Our task is to find, among 11 crystals of space group C2/m, a crystal whose effective hole mass equals 0.65 mₑ within 0.07 mₑ. Calculations with r2SCAN in VASP are carried out for one candidate at a time.

The table below lists the minimum direct gap of the candidates, as obtained in earlier calculations.

```
candidate,minimum direct gap (eV)
YScGaN3,1.50
K2BrCl,5.26
WPb2O5,3.54
Ca3V2O8,3.99
Y2Sc2InN5,1.61
HfWO5,2.48
YCO,3.52
Sc5Al3N8,0.93
ZrHfSn2S8,0.75
CdPb4Te5,1.30
Cu7AgO4,0.69
```

For crystals of space group C2/m, earlier results indicate that the effective hole mass is mostly larger where the minimum direct gap is larger. The choice of candidate is guided accordingly.

Starting with WPb2O5, we obtain 2.01 mₑ.

Since the value is too high, the next candidate should have a smaller minimum direct gap. We choose Sc5Al3N8 (0.93 eV), which gives 0.44 mₑ.

Joining the last two results by a straight line, we expect the target at a minimum direct gap of roughly 1.28 eV. Among the candidates left, CdPb4Te5 (1.30 eV) is nearest, and its result is 0.17 mₑ.

The result for CdPb4Te5 does not follow the expected tendency, moving away from the target. We conclude that the minimum direct gap is not all that counts and carry on. As the result is too low, we proceed to Y2Sc2InN5, whose minimum direct gap of 1.61 eV is larger. The calculation gives 0.58 mₑ.

For Y2Sc2InN5 we obtain 0.58 mₑ, which satisfies the condition. This concludes the search after four runs.